TiMoN2 (P-3m1): adjusting pressure to reach a given lattice parameter a

This entry determines, by PBEsol calculations in VASP 6.6.1, the pressure at which TiMoN2 (P-3m1) attains a lattice parameter a of 2.8168 Å within 0.0020 Å. Calculations can be done at 0, 5, 10 and 15 GPa and at no other settings.

The first run, at 0 GPa, gives 2.8335 Å. The value so far is too high. Since pressure usually shortens the lattice parameters, I move to 10 GPa, which gives 2.8032 Å. From the last two runs, a straight line points to about 5.5 GPa. At 5 GPa, the nearest available setting, the result is 2.8178 Å. This is within the tolerance, so I stop here.

The following table collects the runs I have described, kept in the order I ran them.

<table>
<tr><th>pressure (GPa)</th><th>a (Å)</th></tr>
<tr><td>0</td><td>2.8335</td></tr>
<tr><td>10</td><td>2.8032</td></tr>
<tr><td>5</td><td>2.8178</td></tr>
</table>